### Matching a target minimum direct gap across crystals that contain cadmium

Among 10 crystals that contain cadmium, we look for one with a minimum direct gap of 1.449 eV within 0.100 eV. HSE06@PBE calculations in GPAW 26.7.0 handle one candidate after the other. We take the crystal structures from relaxations carried out with r2SCAN.

The mean atomic mass is available in advance for every candidate and appears in the table below.

| candidate | mean atomic mass (u) |
|---|---|
| CsCdCO3F (P-6m2) | 46.3 |
| MgAl2Ga2CdO8 (Imm2) | 32.7 |
| Cd4SeS3 (P3m1) | 78.1 |
| CdSiGeSnO7 (P1) | 40.3 |
| MgCd7Se8 (P3m1) | 90.2 |
| Ca8MgCdSe10 (P3m1) | 62.4 |
| CdF2 (fluorite) | 50.1 |
| Zn2CdO3 (I-4m2) | 48.5 |
| MgCdC2S6 (R-3) | 35.3 |
| AlInCdTe4 (I-4) | 109.2 |

This trend holds for crystals that contain cadmium in earlier results: as the mean atomic mass gets higher, the minimum direct gap mostly gets smaller. It guides which candidate comes next.

1. We start with CdSiGeSnO7, whose minimum direct gap comes out as 4.363 eV.
2. That is too high, so the next candidate has a higher mean atomic mass: MgCd7Se8, at 90.2 u. It gives 1.515 eV.

That matches the target of 1.449 eV within the tolerance, and the search ends after two runs.